**Search over the biaxial strain in the (0001) plane for a target density of ZrMoS4 (P-6m2)**

Using LDA in GPAW, we searched for the biaxial strain in the (0001) plane at which the density of ZrMoS4 (P-6m2) came to 4.659 g/cm³, within 0.009 g/cm³. Calculations could be done only for the settings -2.4, -1.6, -0.8 and 0 %, and no values between or beyond these were available.

The first setting tried was -2.4 %, and the result was 4.850 g/cm³. At this point the value was too high. From physics, stretching a crystal usually lowers its density. Following this, -1.6 % was run next and gave 4.786 g/cm³. A straight line through the last two runs reached the target at about -0.01 %. The nearest available setting was 0 %, which gave 4.662 g/cm³. This was within the tolerance of the target, so the search ended.